**The volume per atom of crystals of three elements: a search for a target value**

The task is to find, among 15 crystals of three elements, a crystal with a volume per atom of 24.4 Å³, give or take 0.8 Å³. Calculations with PBEsol, carried out in VASP 6.6.1, are made for one candidate after another.

For each candidate, the mean atomic mass is known in advance, as shown in the following table.

| candidate | mean atomic mass (u) |
|---|---|
| In2CuAu (P3m1) | 122.5 |
| AlNO4 (P2_1) | 17.5 |
| In2AsP (Pmc2_1) | 83.9 |
| BeSnSb2 (I-42d) | 92.8 |
| Ti5Cr2N7 (C2/m) | 31.5 |
| AlBSb2 (R3m) | 70.3 |
| Ti2AlB6 (R-3m) | 20.8 |
| NaNbSe3 (R3c) | 70.6 |
| CrFe2Si (Heusler) | 47.9 |
| RbBr2F (P4/mmm) | 66.1 |
| GeSn2Se3 (P-3m1) | 91.2 |
| Li8ZrO6 (R-3) | 16.2 |
| Pt6Si2Ge (P-6) | 144.4 |
| Cr2SbCl (R-3m) | 65.3 |
| Cd3SeS2 (P31m) | 80.1 |

Earlier results for crystals of three elements show that those with a higher mean atomic mass mostly have a larger volume per atom as well. This trend guides the choice of which candidate to try next.

1. We start with Ti5Cr2N7, for which the calculation gives 9.0 Å³.
2. That result is too low, so a crystal with a higher mean atomic mass comes next: BeSnSb2, whose mean atomic mass is 92.8 u. It gives 27.7 Å³.
3. Since the value lies above the target, we turn to a crystal with a lower mean atomic mass, namely Cd3SeS2 with 80.1 u, and obtain 25.9 Å³.
4. A straight line through the last two results puts the target at a mean atomic mass of about 69.5 u. Of the candidates left, AlBSb2 comes nearest, at 70.3 u, and it gives 23.4 Å³.
5. If the last two results are joined by a straight line, the target falls at a mean atomic mass of about 74.2 u. The nearest candidate still available is NaNbSe3, at 70.6 u, with a result of 24.0 Å³.

Because this result meets the target of 24.4 Å³ within the tolerance, this crystal is the one the search was after.